The candidates are 10 films that contain zinc, and the target is an ionisation energy of 6.06 eV, within 0.08 eV. Calculations with PBEsol in the unnamed plane-wave code treat them one at a time. Earlier calculations give the band gap of each candidate, listed in the table below.

| candidate | crystal structure | film | band gap (eV) |
|---|---|---|---|
| Zn5Te2S3(100) | C2 | 13.4 Å | 1.2 |
| MgZn2Cd2Te5(11-20) | R3m | 8.9 Å | 1.7 |
| Zn2GeSnAs4(100) | I-4 | 8.6 Å | 0.2 |
| Mg3ZnO4(110) | – | 12 Å, Zn at the surface | 1.3 |
| Zn4TeSe2S(100) | I-42m | 14.2 Å | 0.6 |
| Zn2Cd2TeS3(11-20) | P3m1 | 4.0 Å | 2.6 |
| MgZnO2(10-10) | R-3m | 4.3 Å | 0.9 |
| Sr2ZnAsP(100) | Cmc2_1 | 8.4 Å | 0.6 |
| MgZn4Se4S(11-20) | R3m | 6.0 Å | 2.2 |
| ZnGa2S4(101) | I-42m | 18.6 Å | 1.9 |

Earlier results show a trend among films that contain zinc: the band gap and the ionisation energy mostly rise together, so a larger band gap points to a higher ionisation energy. The candidates are chosen accordingly.

The search opens with Sr2ZnAsP(100), at 3.18 eV. A value that is too low calls for a larger band gap, so MgZn4Se4S(11-20), whose band gap is 2.2 eV, is calculated next, giving 5.77 eV. Joining the last two points by a straight line gives about 2.4 eV as the band gap for the target. Among those left, Zn2Cd2TeS3(11-20) at 2.6 eV is nearest, with a result of 6.03 eV. This crystal meets the target of 6.06 eV, so the search ends after three runs.